We want to find the biaxial strain in the (0001) plane at which RbKSn2O3 (R-3m) has a band gap of 0.881 eV, give or take 0.004 eV. To get there, we run LDA (VWN) in FLEUR MaX-R8.1. For the structures, we started from ones relaxed with PBEsol. Keep in mind that the choices are -1, -0.5, 0, +0.5 and +1 %. We can't do a run at any other setting.

First try: +1 %, which gives 0.971 eV.

Too high on the first try, and that was at the end of the range, so there is nothing further in that direction. We go to +0.5 %, which comes out at 0.949 eV.

A linear estimate based on the last two runs says about -1.05 %. The nearest setting we have is -1 %, giving 0.883 eV.

This is close enough to 0.881 eV, within the tolerance, so the search is done after three runs.